Which of these 8 films with (11-20) faces has a net spin moment per atom of 0.855 μB, within 0.040 μB? We calculate the net spin moment per atom one candidate at a time with LDA in GPAW. Before these calculations, we relaxed all structures with PBE. Earlier calculations already give the density of states near the Fermi level of each candidate, listed below.

| candidate | crystal structure | film | DOS within 0.2 eV of the Fermi level (states/eV per atom) |
|---|---|---|---|
| Co3Ag2Rh(11-20) | – | 8 Å, Rh at the surface | 1.386 |
| CoAg(11-20) | – | 8 Å, Ag at the surface | 1.260 |
| FeCo(11-20) | R-3m | 6.3 Å | 1.289 |
| Ti5Se2S3(11-20) | – | 8 Å, Se at the surface | 1.011 |
| Co3Ag2Pd(11-20) | – | 8 Å, Pd at the surface | 1.254 |
| TiMnSb2(11-20) | P-3m1 | 8.0 Å | 0.804 |
| Co3Ag2Ru(11-20) | – | 8 Å, Ru at the surface | 1.378 |
| AlCo(11-20) | R-3m | 6.8 Å | 1.106 |

Among films with (11-20) faces, a higher density of states near the Fermi level has mostly gone with a larger net spin moment per atom in earlier results, so that is our guide here.

The first candidate is Co3Ag2Rh(11-20), and it gives 1.079 μB.

That is too high, so we moved to a crystal with a lower density of states near the Fermi level: CoAg(11-20), at 1.260 states/eV per atom. It gives 0.870 μB.

With that, we have found the crystal we wanted, and no further candidates need checking.